We are looking for a longitudinal speed of sound of 6.4 km/s, within 0.2 km/s, among 15 crystals of three elements. The longitudinal speed of sound is calculated for one crystal at a time, with PBE in VASP. Earlier calculations give the mean nearest-neighbour distance for each candidate, as listed here.

| candidate | structure | mean nearest-neighbour distance (Å) |
|---|---|---|
| Cd2SeS | P-4m2 | 2.6062 |
| TiVC2 | P4/mmm | 2.1129 |
| HfSnO4 | Cmmm | 2.0928 |
| SiGe5N8 | F-43m | 1.8992 |
| MgIn2O4 | spinel | 2.0958 |
| TiGeO3 | cubic perovskite | 2.1021 |
| ZrHfGe2 | P4/mmm | 2.7275 |
| ZnAlAu | half-Heusler | 2.6318 |
| Ga4Sb3P | P-43m | 2.5424 |
| FeNi2Pt | Pmmm | 2.5357 |
| Li3PSe4 | I-42m | 2.3676 |
| YPdBi | half-Heusler | 2.9140 |
| YSc2N3 | P-3m1 | 2.3110 |
| NiPtW2 | Pmmm | 2.6278 |
| Al2BAs3 | P3m1 | 2.2866 |

For crystals of three elements, earlier results show the mean nearest-neighbour distance and the longitudinal speed of sound mostly moving in opposite directions, so a larger mean nearest-neighbour distance suggests a lower longitudinal speed of sound. That guides our choice.

Starting with MgIn2O4, we get 6.1 km/s. Being below the target, the result points to a smaller mean nearest-neighbour distance. For HfSnO4 (mean nearest-neighbour distance 2.0928 Å), the calculation gave 6.4 km/s. That matches the target of 6.4 km/s, so the search ends with this crystal.